We look for the pressure that brings the lattice parameter c of RbGeIBr2 (P4/mmm) to 5.479 Å, to within 0.020 Å, with PBE calculations run in the unnamed code. Runs can be done only at 0, 2, 4 and 8 GPa.

The first run, at 0 GPa, gives 5.954 Å.

The value so far is too high. Since pressure usually shortens the lattice parameters, the next setting is 2 GPa, which gives 5.785 Å.

A linear estimate based on the last two runs gives about 5.6 GPa. The closest setting available is 4 GPa, with 5.664 Å.

A straight line through the last two results points to roughly 7.1 GPa. We take 8 GPa, the nearest setting available, and get 5.490 Å.

The result is close enough to 5.479 Å, and the search ends here.